Using GAM in VASP 6.6.1, we calculate the density of 10 crystals of space group I-42d one by one until a value of 4.118 g/cm³, within 0.100 g/cm³, turns up.

The mean atomic mass of each candidate is already known and listed below:

```
candidate  mean atomic mass (u)
GeO2                      34.88
MgPbP2                    73.36
NaPN2                     20.49
AgPN2                     41.71
CuPN2                     30.63
SiSn3                     96.05
MgSiP2                    28.58
BeSiN2                    16.28
SnO2                      50.24
Ga2SiS                    49.90
```

We choose candidates with one rule in mind: in earlier results for crystals of space group I-42d, those with a higher mean atomic mass mostly had a higher density.

First up is BeSiN2, which gives 3.161 g/cm³. That's too low, so next is a crystal with a higher mean atomic mass: GeO2, at 34.88 u. It gives 3.469 g/cm³. From the last two results, a linear estimate places the target at a mean atomic mass of about 74.07 u. Among the candidates left, MgPbP2 with 73.36 u is nearest. It gives 4.534 g/cm³. Drawing a straight line through the two latest results gives a mean atomic mass of about 58.33 u. We take SnO2, at 50.24 u the closest of those left, and get 3.570 g/cm³. The search comes up empty this time. Every result so far, together with the rule we followed, points to a mean atomic mass between 50.24 u and 73.36 u for the wanted crystal. Yet no untried candidate has a value in that window. MgPbP2 came closest, with 4.534 g/cm³.